Using PBEsol in CP2K, we calculate the density of 11 crystals of two elements one by one until we find a value within 0.200 g/cm³ of 4.034 g/cm³.

We already have the mean atomic mass for all candidates, as listed here.

| candidate | mean atomic mass (u) |
|---|---|
| TiP (rock salt) | 39.42 |
| AlN (rock salt) | 20.49 |
| SiSn (P-3m1) | 73.40 |
| TiAl3 (I4/mmm) | 32.20 |
| RuTe2 (Pa-3) | 118.76 |
| PdS (NiAs type) | 69.24 |
| ZrH (P4_2/mmc) | 46.12 |
| IrSb3 (Im-3) | 139.38 |
| IrO2 (rutile) | 74.74 |
| TiFe (CsCl type) | 51.86 |
| AlSb (Pa-3) | 74.37 |

Earlier results for crystals of two elements show that those with a higher mean atomic mass mostly have a higher density. We use this to guide the choice of the next candidate.

1. The first candidate is IrSb3, and its density comes out at 8.939 g/cm³.
2. Since the value is too high, the next choice is SiSn, whose mean atomic mass of 73.40 u is lower. It yields 4.430 g/cm³.
3. A straight line through the last two results suggests a mean atomic mass near 67.61 u. PdS, at 69.24 u, is the nearest remaining candidate and yields 7.219 g/cm³.
4. The rule of thumb failed for PdS, whose result moved away from the target. Mean atomic mass is only part of the picture, and the search goes on. To bring the value down toward the target, we try a lower mean atomic mass. AlN, at 20.49 u, gives 4.052 g/cm³.

This crystal meets the target of 4.034 g/cm³ within the tolerance, so it is the one we were looking for, found after four runs.